We have 8 crystals that contain caesium and want one whose mean nearest-neighbour distance is 2.7198 Å, give or take 0.0300 Å. The mean nearest-neighbour distance is calculated with UPET at the PET-OMat-S level, one crystal at a time.

Before we start, here is the mean atomic mass of each candidate, which is known in advance.

\begin{tabular}{lrr}
\hline
candidate & structure & mean atomic mass (u) \\
\hline
CsSrBr3 & Pnma & 92 \\
Cs2AlAuI6 & P4/mmm & 125 \\
CsTiCl3 & P6\_3/mmc & 57 \\
CsFeTe2 & C2/c & 111 \\
CsCrP2Se7 & C2 & 73 \\
CsCaLiF4 & P4/mmm & 37 \\
Cs2NaBiF6 & Fm-3m & 61 \\
CsRb4Ca2As3 & I4/mmm & 78 \\
\hline
\end{tabular}

We can use earlier results for crystals that contain caesium here: those with a higher mean atomic mass mostly have a larger mean nearest-neighbour distance, so this guides the choice. We begin with CsRb4Ca2As3, which gives a mean nearest-neighbour distance of 3.4375 Å. That is too high, so we pick a crystal with a lower mean atomic mass: CsCaLiF4, whose mean atomic mass is 37 u. It gives 2.3851 Å. If we draw a straight line through the last two results, the target falls at a mean atomic mass of roughly 50 u. The closest remaining candidate is CsTiCl3 (57 u), which gives 2.7537 Å. Here the search finishes, and it has not turned up the crystal we wanted. Based on our results and on the rule used to choose candidates, a mean atomic mass between 37 u and 57 u would be expected, but none of the candidates still untried has one. Of everything we computed, CsTiCl3's value of 2.7537 Å was the closest.